Problem: at which biaxial strain in the (110) plane does the onset of strong absorption of GaCuSe2 (I-42d) reach 1.42 eV, within 0.01 eV? Calculations with PBEsol in GPAW answer this. The set of settings for which results can be obtained is limited to -1.6, -0.8, 0, +0.8 and +1.6 %.

The search begins at 0 %, where the value is 1.49 eV.

Too high. To find the direction, a second run follows at +1.6 %, with the result 1.40 eV.

The target lies between the results at 0 % and +1.6 %, so the next run is at +0.8 %, between the two. It gives 1.45 eV.

Result: no setting is within the tolerance. The target 1.42 eV is bracketed by the neighbours +0.8 % and +1.6 %, but both miss it. Closest: +1.6 %, with 1.40 eV. Linear estimate for the target: about +1.28 %.